Calculations with PBEsol in Quantum ESPRESSO are used to identify which of 10 crystals of three elements reaches an elastic constant C11 of 263.6 GPa, within 10.0 GPa. The candidates are treated one at a time. The following table gives the volume per atom for every candidate, taken from earlier calculations.

```
candidate	volume per atom (Å³)
LiBC (P6_3/mmc)	7.5
ZrIrSb (half-Heusler)	20.7
Li4NCl (R-3m)	12.3
ScIn2N3 (P-3m1)	12.0
MgZn2Se3 (I-4m2)	23.5
NaLi2P (Heusler)	14.9
HfZnO3 (R3c)	11.5
Sr3SnO (Pm-3m)	26.4
TaFeSb (half-Heusler)	17.0
MgAl2O4 (spinel)	9.5
```

The choice of candidates is guided by a trend seen in earlier results for crystals of three elements, in which a larger volume per atom is mostly accompanied by a lower elastic constant C11. Beginning with MgZn2Se3, the elastic constant C11 is found to be 97.5 GPa. Since the value is too low, the next candidate should have a smaller volume per atom. TaFeSb, with 17.0 Å³, gives 357.9 GPa. A linear estimate from the last two results gives a volume per atom of about 19.4 Å³. ZrIrSb is nearest among those left. Its volume per atom is 20.7 Å³, and it gives 257.8 GPa. This crystal is therefore the one sought, and the search ends here.